**Hunting for a particular mean nearest-neighbour distance among crystals that contain niobium**

The task is to find, among 13 crystals that contain niobium, one with a mean nearest-neighbour distance of 2.3722 Å, give or take 0.0200 Å. Candidates are calculated one by one with r2SCAN+rVV10 in VASP. What we do know beforehand is the mean atomic mass of every candidate, as follows.

\begin{tabular}{lr}
\hline
candidate & mean atomic mass (u) \\
\hline
Nb2WMoSe8 (Imm2) & 91 \\
NbMoS4 (C2/m) & 53 \\
LaNbO4 (P-4m2) & 49 \\
ZrNb3Al2C2 (P3m1) & 56 \\
NbMoN2 (Pmm2) & 54 \\
NbWSe2S2 (Pm) & 83 \\
NbC (rock salt) & 52 \\
Nb2WMoS8 (Pmm2) & 60 \\
NbMo2Si6 (C222) & 50 \\
NbMoSe4 (P-6m2) & 84 \\
NbFePb2O6 (P4/mmm) & 66 \\
TaNbP2 (Cm) & 84 \\
NbVO4 (I-4m2) & 35 \\
\hline
\end{tabular}

Earlier results for crystals that contain niobium show that those with a higher mean atomic mass mostly have a larger mean nearest-neighbour distance as well, which helps to guide the choice.

The search opens with NbMoSe4, and the result is 2.5702 Å.

To bring the value down, the next choice has a lower mean atomic mass: Nb2WMoS8, at 60 u, giving 2.4352 Å.

A straight line through the last two points suggests a mean atomic mass near 49 u. Of those left, LaNbO4 (49 u) comes closest, and yields 2.1692 Å.

A linear estimate from the two latest results places the target at about 57 u in mean atomic mass. ZrNb3Al2C2, at 56 u, is the closest remaining candidate, giving 2.3759 Å.

That settles it: this is the crystal that meets the target of 2.3722 Å.